The task is to find, among 11 crystals that contain zirconium, a crystal with a density of states near the Fermi level of 0.860 states/eV per atom, give or take 0.020 states/eV per atom. Calculations with PBE, carried out in ABINIT 10.8.3, are made for one candidate after another. The structures used here were not relaxed with the same method but had been relaxed beforehand with PBEsol. Below, the candidates are listed together with their mean atomic mass, which is already known.

```
candidate   structure  mean atomic mass (u)
ZrTiSi2          Pmmm                 48.82
Zr4AlCd         P-6m2                 84.05
Zr2TiTaSi4       Pmmm                 65.45
Zr2Ti2VN5        R-3m                 39.92
ZrS         rock salt                 61.64
ZrHfN2         P4/mmm                 74.43
ZrTa3Si4           Pm                 93.30
ZrMoC            P31m                 66.39
Zr2TaWSi4        Pmmm                 82.45
ZrHf3            Pmm2                156.67
Sr2ZrNbO6      P4/mmm                 45.54
```

Among crystals that contain zirconium, a higher mean atomic mass has mostly gone together with a higher density of states near the Fermi level in earlier results, and the search uses this to decide which candidate to try.

The first candidate is Zr2Ti2VN5, and its density of states near the Fermi level comes out as 0.472 states/eV per atom. That result is too low, so a crystal with a higher mean atomic mass comes next: Zr4AlCd, whose mean atomic mass is 84.05 u. It gives 0.854 states/eV per atom. This is within the tolerance around the target of 0.860 states/eV per atom, so the crystal sought has been found.